The Fermi velocity of TaNbC2 (P4/mmm) should come to 8.96 ×10⁵ m/s, within 0.02 ×10⁵ m/s. Calculations in VASP with r2SCAN show at which biaxial strain in the (110) plane this happens. These calculations use structures relaxed earlier with PBEsol. Runs are possible only at -1, 0, +1 and +2 %.

At 0 %, the first result is 9.10 ×10⁵ m/s. This exceeds the target, but one result cannot say which way to move. A second run at +1 % gives 8.96 ×10⁵ m/s. This meets the target of 8.96 ×10⁵ m/s within the tolerance, and the search stops.